## The surface energy of films with (10-10) faces: locating a crystal with a wanted value

The task is to find which of 12 films with (10-10) faces has a surface energy of 1.21 J/m², within 0.10 J/m². For this, the surface energy of one candidate after another is calculated with PBEsol, using Quantum ESPRESSO.

From earlier calculations, the mean nearest-neighbour distance is already available for every candidate. These values are shown below.

| candidate | crystal structure | film | mean nearest-neighbour distance (Å) |
|---|---|---|---|
| Ti3CN2(10-10) | P-3m1 | 10.4 Å | 2.00 |
| KSnAs(10-10) | P6_3mc | 3.6 Å | 2.78 |
| Al3Pt2(10-10) | P-3m1 | 7.3 Å | 2.47 |
| AlCu(10-10) | R-3m | 4.8 Å | 2.46 |
| K2GeF6(10-10) | P-3m1 | 14.6 Å | 2.03 |
| CdPbSe2(10-10) | P6_3mc | 3.7 Å | 2.64 |
| TaCrC2(10-10) | R-3m | 3.6 Å | 2.02 |
| Ni2Ge(10-10) | P6_3/mmc | 3.4 Å | 2.33 |
| TiMoC2(10-10) | R-3m | 4.4 Å | 1.98 |
| PdSe(10-10) | NiAs type | 6.6 Å | 2.56 |
| MoC(10-10) | NiAs type | 5.0 Å | 2.09 |
| PdTe(10-10) | NiAs type | 3.6 Å | 2.70 |

Among films with (10-10) faces, a larger mean nearest-neighbour distance has mostly been found together with a lower surface energy in earlier results. The search is guided by this rule.

The search is started with MoC(10-10). Its surface energy comes out as 2.65 J/m².

The result lies above the target. For this reason AlCu(10-10) is taken next, as its mean nearest-neighbour distance is larger (2.46 Å). A value of 1.19 J/m² is obtained.

The crystal that was sought has thus been found.